For CoNiPdRu (Pmmm), the goal is an in-plane stress of −10.4 GPa, with a tolerance of 0.9 GPa. The setting to vary is the biaxial strain in the (001) plane, and each run is a PBE calculation in VASP. The available runs cover -3, -1.5, +1.5 and +3 % and nothing in between.

The search opens at −1.5 %, where the result is −4.7 GPa. The value so far is too high. Since more stretching needs more tensile stress, the next setting to try is −3 %, which gives −10.3 GPa. This lies close enough to the target to end the search.